At which biaxial strain in the (001) plane does the volume per atom of W2MoSi6 (C222) come to 13.28 Å³, within 0.03 Å³? Calculations with PET-OMAD-S in UPET answer this. Calculations can be carried out for 0, +1, +2 and +3 % only, and at no other setting.

A first calculation at +3 % returns 13.78 Å³. The current value is too high. Since stretching a crystal usually gives it more volume, the next run uses +1 %. It gives 13.45 Å³. Drawing a straight line through the last two points puts the target near 0.0 %. The run at 0 %, the closest available setting, gives 13.28 Å³. The result meets the target of 13.28 Å³ within tolerance. The search ends after three runs.